We seek, among 11 crystals that contain caesium, a crystal whose density equals 3.886 g/cm³ to within 0.100 g/cm³, calculating the density of each candidate in turn with VASP using PBEsol. The following table records the mean atomic mass, already known for every candidate.

| candidate | structure | mean atomic mass (u) |
|---|---|---|
| CsW2N6 | Fd-3m | 65.0 |
| Cs3Bi | Fm-3m | 151.9 |
| CsCd13 | Fm-3c | 113.9 |
| Cs2LiYCl6 | Fm-3m | 57.4 |
| Cs6ZnCoCl10 | I-42m | 70.9 |
| Cs2LiBiBr6 | Fm-3m | 96.1 |
| CsK3Ag4O4 | Imm2 | 62.1 |
| Cs3SnPb2I9 | P-3m1 | 138.3 |
| Cs2AgSbI6 | P4/mmm | 125.7 |
| CsKPb2Cl6 | P4/mmm | 79.9 |
| CsKMnF6 | F-43m | 37.9 |

Since earlier results for crystals that contain caesium show that those with a higher mean atomic mass mostly have a higher density, the mean atomic mass of each candidate offered a guide to where its density would lie. The first calculation, for Cs2AgSbI6, returns 4.998 g/cm³. Because the last value is too high, Cs2LiBiBr6 is chosen next for its lower mean atomic mass of 96.1 u, yielding 4.725 g/cm³. Too high a result leads next to Cs6ZnCoCl10, whose mean atomic mass of 70.9 u is lower, and the calculation gives 3.562 g/cm³. Joining the last two results by a straight line suggests a mean atomic mass near 77.9 u. The nearest remaining candidate is CsKPb2Cl6, with 79.9 u, for which the result is 3.772 g/cm³. After four runs, the search ends without a match. Both the accumulated results and the selection rule point to a mean atomic mass between 79.9 u and 96.1 u for the sought crystal, but no remaining candidate lies in this range, and the nearest result, 3.772 g/cm³, belongs to CsKPb2Cl6.